Which of 14 crystals that contain lanthanum has a formation energy of -2.9327 eV/atom, to within 0.1000 eV/atom? The formation energy is calculated for one candidate after another with SevenNet-l3i5 in SevenNet. Each candidate's volume per atom, taken from earlier calculations, appears in the following table.

```
candidate            volume per atom (Å³)
LiLaHfTiO6 (F-43m)                 12.746
Cs3LaBr6 (Fm-3m)                   51.363
La2YAg3O6 (C2/m)                   18.882
NaLaPd10 (P6/mmm)                  18.701
La2ScGaO6 (Fm-3m)                  12.677
LaNiBN (P4/nmm)                    13.068
La3Tl (Cu3Au type)                 32.924
La2AlCu3O6 (C2/m)                  15.179
Ba2LaTaO6 (R-3)                    16.597
La4FeRu3Si4 (I-42m)                21.224
LaZn (CsCl type)                   26.582
Ba2LaTaO6 (P4/mmm)                 16.880
LaYAl2Se6 (R32)                    23.888
LaTiO3 (Pnma)                      12.541
```

For crystals that contain lanthanum, earlier results indicate that formation energy is mostly higher where volume per atom is larger. The search uses this to pick candidates.

For the first candidate, LaTiO3, the formation energy comes out at -3.2348 eV/atom. The value lies below the target. A candidate with a larger volume per atom is needed. Ba2LaTaO6 (R-3), at 16.597 Å³, gives -3.0989 eV/atom. From the last two results, a straight line points to a volume per atom of about 21.557 Å³. Closest to that is La4FeRu3Si4, with 21.224 Å³, which gives -0.7541 eV/atom. Joining the last two results by a straight line gives a volume per atom of about 16.925 Å³. Ba2LaTaO6 (P4/mmm), with 16.880 Å³, is nearest among those left and yields -2.8704 eV/atom. That matches -2.9327 eV/atom closely enough, so the search stops after four runs.